Adjusting the lattice parameter a of AlTl3 (P-6m2) by varying the pressure

This section shows how the pressure needed for a lattice parameter a of 3.4482 Å in AlTl3 (P-6m2) can be found by calculation. We accept a deviation of 0.0040 Å and use PBE in SIESTA. The calculations can be carried out only at the following settings: 0, 0.5, 1 and 2 GPa.

At 0 GPa, the calculated value is 3.4695 Å.
The value so far is too high. We know that pressure usually shortens the lattice parameters, so the next setting to try is 1 GPa. It gives 3.4298 Å.
The last two runs define a straight line, which crosses the target at approximately 0.54 GPa. At the nearest available setting, 0.5 GPa, we obtain 3.4489 Å.
This is within the tolerance of the target, so the search ends here after three runs.